Finding a target minimum direct gap among crystals of two elements

Among 13 crystals of two elements, one is sought whose minimum direct gap lies within 0.1 eV of 2.0 eV. Candidates are calculated one after the other, using MS2 in GPAW 26.7.0. Before these calculations, each structure had been relaxed with r2SCAN.

Each candidate is listed below with its mean atomic mass, which is already known.

| candidate | structure | mean atomic mass (u) |
|---|---|---|
| AlAs | P4_2/mnm | 51.0 |
| Ge3P4 | P-43m | 48.8 |
| RuTe2 | Pa-3 | 118.8 |
| SnTe | P6_3/mmc | 123.2 |
| K3Bi | P6_3/mmc | 81.6 |
| Nb2O5 | C2/m | 38.0 |
| AlP | wurtzite | 29.0 |
| SiSn | P3m1 | 73.4 |
| K3P | P6_3/mmc | 37.1 |
| GaSb | wurtzite | 95.7 |
| SiSn | zinc blende | 73.4 |
| Na3P | P6_3/mmc | 25.0 |
| SiGe | zinc blende | 50.4 |

For crystals of two elements, the minimum direct gap mostly falls as the mean atomic mass rises. Earlier results show this. The choice of the next candidate follows it. Starting with Nb2O5 gives 3.0 eV. Too high. SiSn (zinc blende) is chosen next for its higher mean atomic mass of 73.4 u. The result is 1.3 eV. Linear estimate from the last two results: mean atomic mass of about 58.8 u. Nearest remaining candidate: AlAs, at 51.0 u. Result: 2.0 eV. This crystal is the one sought. The search ends.